The pressure at which the volume per atom of TaVN2 (P-6m2) reaches 9.060 Å³, within 0.010 Å³, is determined from LDA calculations performed with ABINIT 10.8.3. Calculations were restricted to 0, 3, 6 and 12 GPa.

The first run, at 0 GPa, gives 9.339 Å³. Because pressure lowers the volume per atom and the current value was too high, 3 GPa was chosen for the next run, giving 9.264 Å³. A linear estimate from the last two runs places the target near 11.2 GPa, so the closest available setting, 12 GPa, is used next and yields 9.058 Å³. The tolerance is therefore satisfied, and the search was completed after three runs.